Search among crystals of two elements for a target density

The aim was to find which of 12 crystals of two elements had a density of 12.7 g/cm³, within 0.5 g/cm³. The density was calculated for one candidate at a time with AM05 in Quantum ESPRESSO.

Each candidate's mean atomic mass was available in advance and is tabulated here.

```
candidate     structure  mean atomic mass (u)
Si3Ge             P-4m2                  39.2
TaGe              P2_13                 126.8
Si3P4             I-43d                  29.7
Ti2C          CdI2 type                  35.9
Hf2C          CdI2 type                 123.0
Ir2P       antifluorite                 138.5
SnO2           I4_1/amd                  50.2
V3Ge              Pm-3n                  56.4
BN             wurtzite                  12.4
PtSn2          fluorite                 144.2
ZnPt3        Cu3Au type                 162.7
ScAs          rock salt                  59.9
```

Earlier results for crystals of two elements showed that those with a higher mean atomic mass mostly had a higher density. This trend guided the choice of candidates. First, Ti2C was calculated. Its density came out as 4.6 g/cm³. Too low. A higher mean atomic mass was sought, and Hf2C, at 123.0 u, gave 12.7 g/cm³. With this result inside the tolerance, the crystal was identified and no further candidates were examined. The search used two runs.